Which thickness of a film with (11-20) faces puts the band gap of AlAs (wurtzite) at 1.89 eV, within 0.01 eV? Calculations with MS2 in GPAW settle it. Relaxation was done separately, with PBE. Runs are only available at 4, 8.1, 12.1 and 16.2 Å.

A first run at 4 Å gives 2.29 eV.

The value from the first run, at the edge of the available settings, is too high. That leaves one direction only, and 12.1 Å gives 1.89 eV. 12.1 Å does it, with 1.89 eV against the target of 1.89 eV. Total: two runs.